### Adjusting the biaxial strain in its plane to reach a required band gap of BiSb3S6 (single layer)

At which biaxial strain in its plane does the band gap of BiSb3S6 (single layer) come to 0.60 eV, within 0.01 eV? This was determined from LDA calculations in GPAW. Only a fixed set of settings can be used for the runs, namely -0.8, 0, +0.8 and +1.6 %.

At +0.8 %, a value of 0.55 eV is obtained. Because the value lies below the target and the direction is unknown after one run, a run at +1.6 % followed. It gives 0.50 eV. A linear estimate from the last two runs puts the target at about 0.00 %. The closest setting available, 0 %, was used and gives 0.61 eV. With this, the tolerance is satisfied and the search was stopped.